### Finding the pressure that gives BeTe (zinc blende) the desired lattice parameter a

The aim here is to find the pressure at which the lattice parameter a of BeTe (zinc blende) reaches 5.48 Å within 0.01 Å, using GFN1-xTB calculations in tblite. Runs are available at 0, 2, 4 and 6 GPa and at no other settings, which means the setting in question can only be one of these.

A first calculation at 0 GPa yields 5.55 Å.

It is known that pressure usually shortens the lattice parameters. With the current value too high, this pointed the search toward 4 GPa, and the run there gave 5.48 Å. That is close enough to 5.48 Å to fall within the tolerance, and no further runs were needed.